For AlGa2As3 (P3m1), the volume per atom depends on the biaxial strain in the (0001) plane. The aim is a volume per atom of 23.551 Å³, within 0.040 Å³. We calculate it with PBEsol in GPAW. Runs are possible at 0, +0.8, +1.6 and +2.4 %, and at no other setting.

The first run, at +0.8 %, gives 23.281 Å³. So far the result is too low. It is known that stretching a crystal usually gives it more volume. The search therefore moves to +1.6 %. The value there is 23.558 Å³. The result is close enough to 23.551 Å³. The search is complete after two runs. By interpolation, the setting for exactly 23.551 Å³ is about +1.580 %.